At which strain along [100] under uniaxial stress does W2TeS3 (Imm2) reach an effective hole mass of 1.81 mₑ, within 0.04 mₑ? PBE+D3(BJ) calculations in VASP 6.6.1 answer this. The available settings are -0.5, 0, +0.5 and +1 %, and no others.

A first run at 0 % yields 1.49 mₑ. The value falls short of the target. A second run at +1 %, to find the direction, gives 2.19 mₑ. The last two runs, joined by a straight line, point to about +0.46 %. At +0.5 %, the closest available, the result is 1.78 mₑ. This is within the tolerance of the target, so the search ends.